Calculations with PBEsol in VASP were used to find which of 12 crystals that contain magnesium has an electronic permittivity of 3.898, within 0.080. We calculated one candidate at a time.

Earlier calculations provide the band gap for every candidate. These values are given in the following table.

| candidate | structure | band gap (eV) |
|---|---|---|
| RbMgF3 | cubic perovskite | 7.150 |
| MgBeSe2 | P3m1 | 2.554 |
| Mg4AsBr5 | P-62m | 1.722 |
| MgTi2CdO6 | R3 | 3.041 |
| Mg2HfTiO6 | P4mm | 2.672 |
| MgZn3Se4 | P-4m2 | 1.480 |
| MgScGaO4 | Imma | 3.340 |
| MgZnSe2 | P6_3mc | 1.560 |
| Mg3CdSeS3 | P3m1 | 2.062 |
| Mg2AlCuS4 | I-42m | 2.072 |
| MgCd2S3 | P3m1 | 1.498 |
| Mg4Te3Se | P-4m2 | 2.104 |

The search is guided by a trend seen in earlier results for crystals that contain magnesium. In these, a larger band gap is mostly accompanied by a lower electronic permittivity.

The first candidate was Mg3CdSeS3, with an electronic permittivity of 4.746.

Since the value was above the target, we chose a crystal with a larger band gap. The choice was MgTi2CdO6, at 3.041 eV, which gave 5.694.

Contrary to the rule of thumb, MgTi2CdO6 moved the result away from the target. Factors other than the band gap must also play a part. Since the value was above the target, we chose a crystal with a larger band gap. The choice was RbMgF3, at 7.150 eV, which gave 2.232.

To raise the result, the next candidate needed a smaller band gap. MgScGaO4, with 3.340 eV, gave 3.912.

It is therefore the crystal that was looked for. The search required four runs.